Calculations with PBE in ABINIT serve to find the biaxial strain in the (001) plane that brings the volume per atom of Nb (bcc) to 18.32 Å³, to within 0.02 Å³. Calculations are available only at -1, 0, +1 and +2 %, so the answer must be chosen from these settings.

Starting at 0 % gives 18.16 Å³. The value so far is too low. Since stretching a crystal usually gives it more volume, the next run uses +1 %, which gives 18.32 Å³. The target of 18.32 Å³ is thereby reached within the tolerance, after two runs in total.